## Which pressure brings the lattice parameter a of Na2SnPbO4 (P-6m2) to a set value?

For Na2SnPbO4 (P-6m2), find the pressure that gives a lattice parameter a of 3.9631 Å, to within 0.0080 Å. You compute each setting with PBE in CP2K 2026.2. Only the settings 0, 2.5, 5 and 10 GPa are available for runs.

Run one uses 0 GPa and returns 4.0522 Å.

The current value is too high. From physics we know that pressure usually shortens the lattice parameters, so 5 GPa is the sensible next choice. It yields 3.9633 Å. With this result the search is complete.